The task is to find, among 14 crystals that contain tantalum, a crystal with a maximum zone-centre phonon frequency without LO shift of 1273.71 cm⁻¹, to within 30.00 cm⁻¹, calculating one candidate at a time with PET-OMAD-S in UPET. From earlier calculations we already know the volume per atom of each candidate, which is listed here:

<table>
<tr><th>candidate</th><th>volume per atom (Å³)</th></tr>
<tr><td>TaNbSiGe (Pmm2)</td><td>16.1</td></tr>
<tr><td>TaGaO4 (I4_1/amd)</td><td>11.0</td></tr>
<tr><td>ZrHfTa2W2 (Pmma)</td><td>18.8</td></tr>
<tr><td>TaNbSbAs (Imm2)</td><td>18.9</td></tr>
<tr><td>TaSi7C8 (P3m1)</td><td>10.8</td></tr>
<tr><td>Hf4TaC5 (R-3m)</td><td>11.9</td></tr>
<tr><td>Ta2PtRu (I4/mmm)</td><td>15.7</td></tr>
<tr><td>Ta5Nb (P2/m)</td><td>17.7</td></tr>
<tr><td>TiTa2WSi4 (Pmm2)</td><td>15.0</td></tr>
<tr><td>TiTaN2 (I4_1/amd)</td><td>9.9</td></tr>
<tr><td>LiTa2HO6 (R3)</td><td>9.5</td></tr>
<tr><td>TaNb2P3 (C2)</td><td>15.5</td></tr>
<tr><td>HfTiTaN3 (P-3m1)</td><td>10.4</td></tr>
<tr><td>TiTaSi (P3m1)</td><td>16.3</td></tr>
</table>

So, going by earlier results for crystals that contain tantalum, a larger volume per atom mostly means a lower maximum zone-centre phonon frequency without LO shift, and that is how the candidate is chosen. The first candidate is TaNb2P3, with a maximum zone-centre phonon frequency without LO shift of 395.77 cm⁻¹. Since that is too low, LiTa2HO6, with a smaller volume per atom of 9.5 Å³, is next. Result: 1254.67 cm⁻¹. That settles it: this crystal is the one we were looking for.